### Finding among crystals of space group C2/m a crystal with a target formation energy

We searched among 12 crystals of space group C2/m for one with a formation energy of −3.076 eV/atom, within 0.100 eV/atom, calculating the formation energy of one candidate at a time with PBE in VASP.

From earlier calculations, the mean nearest-neighbour distance was available for all candidates, as shown here.

```
candidate,mean nearest-neighbour distance (Å)
Cs2PdI2F4,2.4046
TiO2,1.8644
Co2Pd,2.5341
BaSrCa4F12,2.4193
Zr2TiSnS8,2.5119
Ti3NbO8,1.9846
Ni4Pt3,2.5339
Li2Se3C,2.1369
CaV2O6,1.7915
Co3Bi2P2,2.3333
CoNiSi4,2.3131
HfW3Mo2N6,2.1864
```

Earlier data on crystals of space group C2/m showed a larger mean nearest-neighbour distance mostly paired with a higher formation energy. The next candidate was chosen with this in mind.

For the first candidate, Ti3NbO8, the calculation gave −2.932 eV/atom. Since the last result was too high, a candidate with a smaller mean nearest-neighbour distance was taken. For TiO2 (1.8644 Å), −3.077 eV/atom was obtained. The result was within the tolerance of the target, which identified this crystal as the one sought.